Crystals that contain nitrogen screened for a target density

A crystal with a density of 11.3 g/cm³ (tolerance 0.2 g/cm³) is sought among 10 crystals that contain nitrogen. Each candidate is calculated in turn, using PBEsol in VASP 6.6.1.

For every candidate the mean atomic mass is known beforehand. It is given below.

| candidate | structure | mean atomic mass (u) |
|---|---|---|
| ZrHfCr2C2N2 | P3m1 | 53.2 |
| TiWN | R3m | 81.9 |
| Ti3Nb2V2N7 | R3m | 37.8 |
| Nb2MoN3 | P-3m1 | 54.0 |
| Hf2TiVN4 | P4mm | 64.0 |
| AlRuN2 | R-3m | 39.0 |
| TiSiN2 | R-3m | 26.0 |
| TiTaN2 | Amm2 | 64.2 |
| YGa2InN4 | P3m1 | 49.9 |
| Y2Ga3N5 | R-3m | 45.7 |

For crystals that contain nitrogen, a higher mean atomic mass has mostly been found together with a higher density in earlier results. The next candidate was selected on this basis.

First run, YGa2InN4: density 5.9 g/cm³. This is too low, so a crystal with a higher mean atomic mass is taken next: TiTaN2, with 64.2 u. It gives 10.5 g/cm³. Below target, hence a candidate with a higher mean atomic mass: TiWN (mean atomic mass 81.9 u) gives 11.4 g/cm³. With this result the search ends, since this crystal is the one being looked for.